This section finds the shear strain between [001] and [010] that gives Ga2In4As3P3 (Cm) a minimum direct gap of 0.588 eV. The tolerance is 0.007 eV. r2SCAN calculations in VASP are used. Only the settings 0, +1.8, +3.6 and +5.4 % can be used.

A first calculation at 0 % yields 0.626 eV.

The starting setting was at the edge of the range, and its value is too high. So the search can only move one way. Next is +1.8 %, with a result of 0.607 eV.

A linear estimate from the last two runs puts the target near +3.6 %. We run at +3.6 %, the closest setting, and get 0.571 eV.

The results for +1.8 % and +3.6 % lie on either side of 0.588 eV. The two settings are neighbours, and both results miss the tolerance. +3.6 % is the closest, with 0.571 eV. A straight line between the results reaches the target at roughly +2.8 %.